This section determines the biaxial strain in the (0001) plane at which the minimum direct gap of MgS (wurtzite) reaches 5.27 eV, within 0.02 eV. The question is answered by calculations with G0W0@PBE in ABINIT. The calculations rest on crystal structures obtained beforehand by relaxation with PBEsol. Results can be obtained at -1.6, -0.8, 0, +0.8 and +1.6 %, and at no other settings.

The search begins at 0 %, where the result is 5.11 eV. As the value is too low and the direction of change is not yet known, a second run at −0.8 % is performed, with a result of 5.21 eV. The last two runs, joined by a straight line, indicate the target at roughly −1.28 %. The closest setting that can be used is −1.6 %, where the result is 5.26 eV. The target is thereby reached within the tolerance, and the search closes after three runs.